# Searching over the share of Al replaced by Ga for a wanted volume per atom of Al2O3 (R-3)

For Al2O3 (R-3), we want to find the share of Al replaced by Ga at which the volume per atom comes to 10.62 Å³, within 0.07 Å³. We answer this with calculations using PBE in VASP 6.6.1. Before we look for an answer, keep in mind that calculations can only be run at a fixed set of settings, namely 0, 25, 50, 75 and 100 %.

The search starts at 75 %, where the result is 10.35 Å³.

We are too low so far. A single run does not show which way to go, so a second run at 100 % is needed. It gives 10.60 Å³. That result lies within the tolerance, and we can stop here. The search took two runs.